The aim here is to find the pressure for which Al2GaInO6 (R3) has a lattice parameter a of 4.9954 Å, within 0.0020 Å, using PBEsol calculations in VASP. Runs are limited to 0, 2, 4 and 6 GPa, and no intermediate settings are available.

The first run, at 2 GPa, gives 5.0212 Å. Physically, pressure usually shortens the lattice parameters. As the value so far is too high, the next run was made with 6 GPa, which yields 4.9958 Å. The deviation from the target is now within the tolerance. In all, two runs were made.